## Finding the pressure that gives MgZnO2 (P-6m2) a chosen density

Calculations with PET-OMat-S, run in UPET, can tell us at which pressure the density of MgZnO2 (P-6m2) comes to 4.403 g/cm³, within a tolerance of 0.007 g/cm³. Only the following settings can be computed: 0, 1.5, 3 and 4.5 GPa.

The search opens at 0 GPa, with a result of 4.351 g/cm³. The value so far is too low. Since pressure raises the density, the next setting to try is 1.5 GPa, on the side this points to. It gives 4.400 g/cm³. The value now falls within the accepted range around the target, so the search is complete after two runs.